For Ti2NbMoO8 (C222), the biaxial strain in the (001) plane is varied until the maximum atomic spin moment is within 0.02 μB of 1.44 μB. All runs use PBEsol in VASP 6.6.1. The permitted settings are -4.5, -3, -1.5 and 0 %. No other values can be requested.

At -4.5 %, the first calculation yields 1.23 μB. The search started at an end of the setting range. That run gave a value below the target, so the remaining candidates all lie on one side of it. -1.5 % is next and gives 1.50 μB. The target falls between the values obtained at -4.5 % and -1.5 %, so the next run is at -3 %. Result: 1.43 μB. This is within the tolerance, and the search ends. An exact value of 1.44 μB corresponds, by interpolation, to about -2.79 %.